At which biaxial strain in the (100) plane does the volume per atom of FeCoNiPt (P2/m) come to 12.30 Å³, within 0.02 Å³? We answer this with PBEsol calculations in VASP 6.6.1. The search is limited to the settings -1, 0, +1 and +2 %.

First run: at 0 %, the value is 11.99 Å³.

The value so far is too low. We know that stretching a crystal usually gives it more volume. The next setting is therefore +1 %. It gives 12.15 Å³.

The linear estimate from the last two runs is about +1.9 %. We run the nearest setting, +2 %. The result is 12.31 Å³.

This matches the target of 12.30 Å³ within the tolerance. The search ends after three runs.

Each run described above appears once in the next table. The rows follow the order of the calculations.

| strain (%) | volume per atom (Å³) |
|---|---|
| 0 | 11.99 |
| 1 | 12.15 |
| 2 | 12.31 |